This search asks which of 12 sheets that contain manganese reaches a maximum atomic spin moment of 4.8 μB, within 0.1 μB. We use LDA in CP2K and calculate one candidate at a time.

Before starting, it helps to look at the mean nearest-neighbour distance of the candidates, which earlier calculations have already provided.

| candidate | form | mean nearest-neighbour distance (Å) |
|---|---|---|
| MnSiS3 | single layer | 2.28 |
| ZrMnPTe2 | single layer | 2.53 |
| MnBiSbTe4 | 2 layers | 2.93 |
| MnBi2Te2Se2 | single layer | 2.83 |
| MnS2 | single layer | 2.28 |
| MnPSe3 | single layer | 2.29 |
| MnI2 | 2 layers | 2.84 |
| MnPS3 | single layer | 2.12 |
| MnFeTe2 | single layer | 2.54 |
| MnBi2Te4 | single layer | 2.94 |
| MnBi2Te2S2 | 2 layers | 2.78 |
| MnFePBr | single layer | 2.28 |

To choose among the candidates, we relied on a trend seen in earlier results for sheets that contain manganese: a larger mean nearest-neighbour distance mostly goes with a larger maximum atomic spin moment.

1. First we calculate MnFePBr, which gives 2.7 μB.
2. The result is below the target. Following the rule of thumb, we turn to a larger mean nearest-neighbour distance and try MnI2 (2.84 Å), which gives 4.7 μB.

That matches the target of 4.8 μB, and so this crystal is the one sought. The search took two runs in total.